Finding a crystal with a given minimum direct gap among crystals that contain antimony

Exercise: which of 14 crystals that contain antimony has a minimum direct gap of 2.02 eV, within 0.10 eV? The minimum direct gap is calculated with WC in GPAW, one candidate at a time. The crystal structures were relaxed beforehand with r2SCAN.

Each candidate comes with a known mean atomic mass, shown in the table.

```
candidate    structure  mean atomic mass (u)
Nb2VSbO10           Pm                  37.0
GaB2Sb2As         Imm2                  68.3
TaBi2SbO8         P2/c                  70.7
TaSbO5          Pmc2_1                  54.7
Ga2SbP            Pmm2                  73.0
Al2GaInSb4       P-4m2                  90.7
Sr6BiSbN2        Fm-3m                  88.4
Al2InSb3         I-4m2                  89.0
Al3InSb3As          Cm                  79.5
AlSbO4             I-4                  35.5
Al3GaSb2As2         Pm                  68.0
InAlSb2           P3m1                  96.3
AlIn2SbP2         Imm2                  73.4
Al4SbP3             Cm                  40.3
```

Among crystals that contain antimony, a higher mean atomic mass mostly goes with a smaller minimum direct gap. This is known from earlier results, and it guides our choice.

The search begins with Sr6BiSbN2, which gives 0.29 eV.

The value falls short of the target. Next is TaSbO5, with a lower mean atomic mass, namely 54.7 u. The calculation gives 0.92 eV.

The value is below the target. The next candidate should have a lower mean atomic mass. We take Nb2VSbO10, whose mean atomic mass is 37.0 u. The result is 1.14 eV.

This is too low. So we pick a crystal with a lower mean atomic mass: AlSbO4, with 35.5 u. It gives 3.49 eV.

The results so far and the search rule place the wanted mean atomic mass between 35.5 u and 37.0 u. None of the untried candidates has a mean atomic mass in that range. The closest result was that of Nb2VSbO10, at 1.14 eV. The search ends here after four runs.